### Selection among crystals of space group Pmm2 that contain oxygen by density of states near the Fermi level

Calculations with PBE in CP2K are used to find, among 8 crystals of space group Pmm2 that contain oxygen, one with a density of states near the Fermi level of 0.114 states/eV per atom within 0.010 states/eV per atom. Each calculation treats a single candidate. The mean nearest-neighbour distance of each candidate is known from earlier calculations and is listed in the following table.

| candidate | mean nearest-neighbour distance (Å) |
|---|---|
| Ba2ZnGeO5 | 2.0775 |
| Ba2HgGeO5 | 2.1555 |
| Ba2CdGeO5 | 2.1495 |
| TaFePb2O6 | 2.0454 |
| TiTaPb2O6 | 2.1468 |
| KTiSeO | 2.2767 |
| KTiSO | 2.2373 |
| ZrRuPb2O6 | 2.1147 |

The selection relies on a trend found earlier for crystals of space group Pmm2 that contain oxygen: a larger mean nearest-neighbour distance mostly accompanies a higher density of states near the Fermi level.

The first candidate is KTiSeO, whose density of states near the Fermi level comes out as 0.416 states/eV per atom.

The value lies above the target. Choosing a smaller mean nearest-neighbour distance, the next candidate is Ba2ZnGeO5 at 2.0775 Å, giving 0.117 states/eV per atom.

With 0.117 states/eV per atom, Ba2ZnGeO5 satisfies the target, and the search is complete after two runs.